Which of the crystals that contain scandium has the required effective hole mass

This search goes through 9 crystals that contain scandium one at a time, calculating the effective hole mass with GLLB-SC in GPAW 26.7.0, until one reaches 0.8 mₑ within 0.1 mₑ. The geometries used here come from an earlier relaxation with PBEsol.

For each candidate, the minimum direct gap from earlier calculations is as follows:

<table>
<tr><th>candidate</th><th>structure</th><th>minimum direct gap (eV)</th></tr>
<tr><td>Sc2GaN3</td><td>P-3m1</td><td>3.43</td></tr>
<tr><td>ScAlN2</td><td>P-4m2</td><td>5.22</td></tr>
<tr><td>ScTa2AlO8</td><td>P2</td><td>6.49</td></tr>
<tr><td>YScGa2O6</td><td>P2_1/c</td><td>4.61</td></tr>
<tr><td>ScCuS2</td><td>P3m1</td><td>2.87</td></tr>
<tr><td>YScGaN3</td><td>Imm2</td><td>3.20</td></tr>
<tr><td>YSc2GaN4</td><td>Cm</td><td>2.82</td></tr>
<tr><td>Sc3InN4</td><td>Cmmm</td><td>2.36</td></tr>
<tr><td>ScAlN2</td><td>R-3m</td><td>3.99</td></tr>
</table>

Among earlier results for crystals that contain scandium, those with a larger minimum direct gap mostly have a larger effective hole mass, which guides the choice here.

First up is ScTa2AlO8: its effective hole mass comes out at 2.8 mₑ. Too high. A smaller minimum direct gap should help, so Sc2GaN3 (3.43 eV) comes next, giving 0.8 mₑ. This is the crystal sought, so the search ends here.